Which of the films that contain yttrium has the wanted ionisation energy?

We look for an ionisation energy of 6.5 eV, to within 0.2 eV, among 14 films that contain yttrium, calculating the candidates one by one with PBEsol in Quantum ESPRESSO.

Earlier calculations provide the mean nearest-neighbour distance of every candidate. We collect them in the following table.

\begin{tabular}{lrrr}
\hline
candidate & crystal structure & film & mean nearest-neighbour distance (Å) \\
\hline
YVPb2O6(010) & Amm2 & 6.2 Å & 1.9446 \\
YAlO3(11-20) & R-3c & 7.9 Å & 1.9301 \\
LaYSc2O6(010) & Cm & 5.2 Å & 2.0299 \\
LaY3O6(010) & Cm & 7.3 Å & 2.1933 \\
YNbO4(001) & P2/c & 10.5 Å & 1.9409 \\
YCrO3(001) & Pnma & 7.8 Å & 1.9865 \\
YN(001) & rock salt & 7.3 Å & 2.3506 \\
YAuPb(110) & half-Heusler & 4.8 Å & 2.8135 \\
Y3Si2I(11-20) & P-3m1 & 4.1 Å & 2.7397 \\
Y2Si2O7(110) & C2/m & 10.7 Å & 1.7379 \\
KYF4(11-20) & R-3m & 5.9 Å & 2.2376 \\
YScO3(010) & P2\_1/m & 5.6 Å & 2.0546 \\
Y2Sc3N5(110) & I4/mmm & 7.0 Å & 2.2191 \\
LaYO3(11-20) & P-3m1 & 5.7 Å & 2.2250 \\
\hline
\end{tabular}

For films that contain yttrium, earlier results suggest that the ionisation energy is mostly lower where the mean nearest-neighbour distance is larger. We let this guide the search.

For the first candidate, Y3Si2I(11-20), the calculation gives 3.8 eV. Since this falls short, the next candidate should have a smaller mean nearest-neighbour distance. We take Y2Sc3N5(110), with 2.2191 Å, and get 3.2 eV. The result for Y2Sc3N5(110) moved away from the target, against the rule of thumb, so the mean nearest-neighbour distance is not all that counts. We carry on with the search. To bring the result up, we choose YAlO3(11-20), whose mean nearest-neighbour distance is smaller at 1.9301 Å. The calculation gives 6.5 eV. The value agrees with the target within the tolerance, and the search is complete after three runs.